A crystal with a formation energy of -1.81 eV/atom, to within 0.10 eV/atom, is to be found among 13 crystals that contain calcium. Each candidate is calculated in turn with r2SCAN in the unnamed plane-wave code. For each candidate, the volume per atom had already been calculated. These values are collected in the table below.

| candidate | structure | volume per atom (Å³) |
|---|---|---|
| CaF2 | Pnma | 12.268 |
| Ca3PbF8 | P4/mmm | 14.342 |
| CaPdBN | P4/nmm | 13.456 |
| BaCa3Sb2O | I4mm | 28.567 |
| CaZn5CdNi5 | P3m1 | 14.479 |
| BaCa3Ti4O12 | Im-3m | 11.760 |
| Ca2SnO4 | P2_1/c | 15.181 |
| SrCaTi2O6 | Amm2 | 11.775 |
| CaZr2SnO6 | P4/mmm | 14.075 |
| CaGe2Sn2 | P-3m1 | 26.302 |
| Ca3GeSe4 | Pmmm | 25.381 |
| CaSn2PbO6 | P4/mmm | 13.242 |
| CaLaMg4 | F-43m | 28.293 |

A trend known from earlier results for crystals that contain calcium was used: a larger volume per atom mostly goes with a higher formation energy.

First, CaGe2Sn2 is calculated, giving a formation energy of -0.19 eV/atom. With the result too high, Ca2SnO4 is taken next, as its volume per atom of 15.181 Å³ is smaller. It gives -2.55 eV/atom. The last value lies below the target. Moving to a larger volume per atom, Ca3GeSe4 (25.381 Å³) is calculated, and -1.74 eV/atom is obtained. The target of -1.81 eV/atom is matched within the tolerance by this crystal, and the search was closed after three runs.